The aim was to find the share of Cl replaced by I at which the band gap of Cr2Br3Cl3 (single layer) reached 1.423 eV within 0.040 eV. This was determined from LDA calculations in CP2K. The grid of settings comprised 0, 33.3, 66.7 and 100 % only.

At 0 %, the initial calculation yielded 1.502 eV. Since the result from the extreme setting used first was too high, all remaining candidates lay on one side of it. The run with 33.3 % followed and yielded 1.317 eV. No available setting reproduced the target of 1.423 eV within the tolerance. It lay between the results for the neighbouring settings 0 % and 33.3 %. The better of these was 0 %, with 1.502 eV, and a straight line through both results crossed the target at approximately 14 %.